This search uses LAK in VASP 6.6.1 to calculate the ionisation energy of 13 films with (11-20) faces, one at a time, until one comes to 6.02 eV within 0.07 eV. Structure relaxation was done separately, with PBE, ahead of the calculations reported here. The table below shows each candidate's band gap, as found in earlier calculations.

```
candidate,crystal structure,film,band gap (eV)
AlN(11-20),wurtzite,11.0 Å,3.51
Al2SbP(11-20),R3m,12.4 Å,1.04
SnPb2Se2S(11-20),P3m1,8.6 Å,1.31
Ga2SbAs(11-20),P3m1,10.6 Å,1.08
Al5B5Sb2As8(11-20),–,"9 Å, Sb at the surface",0.77
MgSiN2(11-20),P3m1,9.3 Å,2.18
Na3BrCl2(11-20),P-6m2,8.0 Å,4.89
B2SbAs(11-20),P3m1,7.1 Å,1.02
Al5B5As8P2(11-20),–,"9 Å, P at the surface",0.82
LaBiS3(11-20),P3m1,4.6 Å,1.98
Al3Ga2As5(11-20),R3m,8.1 Å,1.61
Al5AsP4(11-20),R3m,7.9 Å,1.93
MgCdS2(11-20),P3m1,8.2 Å,3.14
```

Earlier results for films with (11-20) faces show that those with a larger band gap mostly have a higher ionisation energy, which helps guide the choice. The search opens with Al5B5As8P2(11-20), and the result is 5.27 eV. That is too low, so a crystal with a larger band gap is next: LaBiS3(11-20), whose band gap is 1.98 eV. It gives 5.76 eV. A linear estimate from the last two results points to a band gap of about 2.60 eV. The closest remaining candidate is MgSiN2(11-20) (2.18 eV), which gives 4.95 eV. Contrary to the rule of thumb, MgSiN2(11-20) moved the result away from the target. Other factors besides band gap are at work, so the search continues. Since the value falls short, we turn to AlN(11-20), with a larger band gap of 3.51 eV. The result is 6.07 eV. That matches 6.02 eV closely enough, so this crystal is the one.